We want to know at which strain along [11-20] under uniaxial stress the density of HfNbN2 (P-6m2) comes to 11.348 g/cm³, allowing 0.009 g/cm³ either way. PBEsol calculations in the unnamed code will tell us. You can only run the calculation at the following settings: -1, 0, +1 and +2 %.

The calculation at 0 % comes out at 11.402 g/cm³. We move to +1 %, since the value so far is too high and stretching a crystal usually lowers its density. This run gives 11.345 g/cm³. This lies within the tolerance of the target, so no further runs are needed.